Choosing the pressure that gives GaAs (Pa-3) a wanted mean nearest-neighbour distance

At which pressure does the mean nearest-neighbour distance of GaAs (Pa-3) come to 2.4299 Å, within 0.0020 Å? This is answered with calculations in tblite, using GFN1-xTB. We can run calculations at the following settings only: 0, 1, 2 and 4 GPa.

At 1 GPa, the first run gives 2.4381 Å. At this point the value is too high. The relevant fact is that pressure usually brings the atoms closer together. This points to 2 GPa as the next setting. The run gives 2.4334 Å.

The last step went the right way but not far enough. The next run is at 4 GPa, further on. It gives 2.4253 Å. No available setting meets the target. The results for 2 GPa and 4 GPa lie on either side of 2.4299 Å. Both miss the tolerance. The closest is 2 GPa, which gives 2.4334 Å. Straight-line interpolation puts the target at about 2.9 GPa.